The mean nearest-neighbour distance of B2PN (R3m) as a function of biaxial strain in the (0001) plane

At which biaxial strain in the (0001) plane does the mean nearest-neighbour distance of B2PN (R3m) reach 1.692 Å, within 0.001 Å? We answered this with calculations using GFN1-xTB in tblite 0.8.0. Calculations are available only at -2.4, -1.6, -0.8 and 0 %, so the answer is limited to these settings.

The first run, at 0 %, gives 1.698 Å. The value so far is too high, and since stretching a crystal usually moves its atoms apart, the next run moved to −0.8 %, which gave 1.693 Å. The target is reached at −0.8 %, with a value of 1.693 Å, after two runs.